## Search for the biaxial strain in its plane that yields a target electron affinity in HfSe2 (single layer)

A target electron affinity of 4.63 eV for HfSe2 (single layer), within 0.01 eV, is approached by varying the biaxial strain in its plane, with each run computed using HSE06@PBE in GPAW. The crystal structures had been relaxed beforehand with PBEsol. Only the settings -0.8, 0, +0.8 and +1.6 % were accessible to the calculations.

At 0 %, a value of 4.60 eV is obtained.

A value below the target is obtained, so a second point is required to establish the trend. At +0.8 %, 4.57 eV results.

A linear estimate from the last two runs places the target near -0.80 %, so the closest available setting, -0.8 %, is used next and yields 4.63 eV.

With this value, the target of 4.63 eV is reached within the tolerance after three runs, and the search was stopped.